Which biaxial strain in the (100) plane gives Zr6HfCN6 (Cm) a strain normal to the plane of 0.311 %, to within 0.070 %? Runs with PET-MAD-S 1.6 in UPET 0.3.1 settle the question. Only the settings -1.5, -0.75, +0.75 and +1.5 % are available for runs.

Run one uses +1.5 % and returns −0.639 %. The current value is too low. From physics we know that a crystal that is stretched in a plane usually gets thinner across it, so +0.75 % is the sensible next choice. It yields −0.326 %. The last two runs, joined by a straight line, suggest about −0.78 %. The closest available choice is −0.75 %, and it yields 0.332 %. With this result the search is complete.